## Dependence of the volume per atom of HfPbSO2 (P4/mmm) on pressure

Calculations with PBE in VASP serve to find the pressure that brings the volume per atom of HfPbSO2 (P4/mmm) to 16.369 Å³, to within 0.060 Å³. Calculations are available only at 0, 3, 6, 9 and 12 GPa, so the answer must be chosen from these settings.

Starting at 3 GPa gives 17.232 Å³. It is known that pressure lowers the volume per atom. The present value is too high, so the search moves to 9 GPa and obtains 16.506 Å³. The change was in the right direction yet fell short, and 12 GPa is tried next, with 16.200 Å³ as the result. Between the neighbouring settings 9 GPa and 12 GPa the result crosses 16.369 Å³, but no available setting lands within the tolerance. The closest is 9 GPa, at 16.506 Å³. A linear estimate puts the crossing at about 10.3 GPa.